Searching among crystals that contain platinum for a target volume per atom

Among 11 crystals that contain platinum, one is sought with a volume per atom of 27.89 Å³, within 0.50 Å³. Since each volume per atom must be calculated with r2SCAN+rVV10 in the unnamed code, the candidates are taken one by one.

The candidates and their known mean atomic mass are as follows.

| candidate | structure | mean atomic mass (u) |
|---|---|---|
| PtWSe2S2 | C2/m | 100.2 |
| PtWS4 | P2/m | 84.5 |
| Pt2TeSeS2 | P3m1 | 110.1 |
| NiCu2Pt | P4/mmm | 95.2 |
| PtRu5 | P-6m2 | 116.7 |
| PtSnSe4 | Imma | 104.9 |
| PtO2 | CdI2 type | 75.7 |
| PtSnSe4 | P-3m1 | 104.9 |
| MnFe3Pd2Pt2 | Pmmm | 103.2 |
| ZrPtGe2 | P4/nmm | 107.9 |
| TaPtTe4 | P2/m | 147.7 |

For crystals that contain platinum, earlier results indicate that a higher mean atomic mass mostly goes with a larger volume per atom, and the choice of candidates is guided by this.

The first candidate is NiCu2Pt, and its volume per atom comes out as 12.09 Å³. The result falls short of the target. The next candidate therefore has a higher mean atomic mass: TaPtTe4 (147.7 u), which gives 27.65 Å³. The result falls within the tolerance, and the search among the crystals stops here after two runs.